**Finding the pressure that gives CdTe (wurtzite) a target band gap**

Using PBEsol in VASP 6.6.1, we looked for the pressure at which the band gap of CdTe (wurtzite) equals 0.776 eV to within 0.020 eV. Because runs can only be done at 0, 1.5, 3, 4.5 and 6 GPa, the question has to be settled at one of these settings.

Starting from 0 GPa, the result is 0.684 eV.

Since the extreme setting we began with gave a value that was too low, the search could only proceed in one direction. Running 1.5 GPa next gave 0.784 eV.

This meets the tolerance, and the search is finished.

Interpolated between the runs, the setting for exactly 0.776 eV comes out at about 1.38 GPa.